**Setting the pressure to reach a chosen lattice parameter a in In2CoCu (P-6m2)**

The task is to set the pressure so that the lattice parameter a of In2CoCu (P-6m2) is 2.941 Å, give or take 0.006 Å. We use PBEsol calculations in the unnamed code. The runs are limited to 0, 3, 6, 9 and 12 GPa.

We begin with a run at 0 GPa. It gives 3.032 Å.
The result was too high, so the setting had to change. From physics, pressure usually shortens the lattice parameters. This points to 3 GPa, which gave 2.997 Å.
A linear estimate from the last two runs gives about 7.8 GPa. The closest setting we have is 9 GPa. The run there gives 2.942 Å.
This is within the tolerance, and the search is finished.